**Finding the biaxial strain in the (001) plane that gives Al4As3P (Pmm2) the wanted volume per atom**

We look for the biaxial strain in the (001) plane that gives Al4As3P (Pmm2) a volume per atom of 21.99 Å³, within 0.04 Å³. Each run is a PBEsol+D3(BJ) calculation in Quantum ESPRESSO. The available settings are 0, +1, +2 and +3 %. No other values can be used.

The first run is at +1 %. It gives 21.87 Å³. The current value is too low. Because stretching a crystal usually gives it more volume, the next setting is +3 %. This run gives 22.22 Å³.

A linear estimate from the last two runs gives about +1.7 %. The nearest setting available is +2 %. There we get 22.05 Å³. The search ends without a match. The results for +1 % and +2 % enclose 21.99 Å³, but both miss the tolerance. We report +2 %, which gives 22.05 Å³. A straight line between the two points gives roughly +1.7 %.